Which biaxial strain in the (001) plane gives TiTaSi4 (Amm2) a volume per atom of 13.88 Å³, to within 0.02 Å³? LDA runs in SIESTA settle this. Only the settings -0.75, 0, +0.75 and +1.5 % are available for runs.

The first run, at 0 %, gives 14.00 Å³. So far the value is too high, and stretching a crystal usually gives it more volume. Hence the next run uses -0.75 %. Result: 13.89 Å³. This matches the target of 13.88 Å³ within the tolerance, so the search ends after two runs.